Target: a band gap of 4.26 eV, within 0.20 eV. Candidates: 11 crystals of space group P3m1. Method: MS2 in GPAW 26.7.0, one calculation at a time. A relaxation with PBEsol preceded these calculations.

For each candidate the mean atomic mass is available in advance:

| candidate | mean atomic mass (u) |
|---|---|
| Si6GeSn | 44.98 |
| YScO3 | 36.37 |
| AlIn3As4 | 83.89 |
| Cd2Hg6Se3S5 | 114.10 |
| AlGaSbAs | 73.35 |
| GaBSbAs | 69.30 |
| AuSbTe2 | 143.48 |
| NaBiTeSe | 109.64 |
| CsTiTlF6 | 55.46 |
| HfTaWC3 | 96.55 |
| Ga6AsP5 | 54.01 |

Earlier data on crystals of space group P3m1 help here. Those with a higher mean atomic mass tend to have a smaller band gap. So the mean atomic mass points to the next candidate.

GaBSbAs is calculated first. It gives 0.00 eV. Too low. Next comes a crystal with a lower mean atomic mass, YScO3 (36.37 u). Result: 4.10 eV. This crystal matches the target 4.26 eV. The search stops after two runs.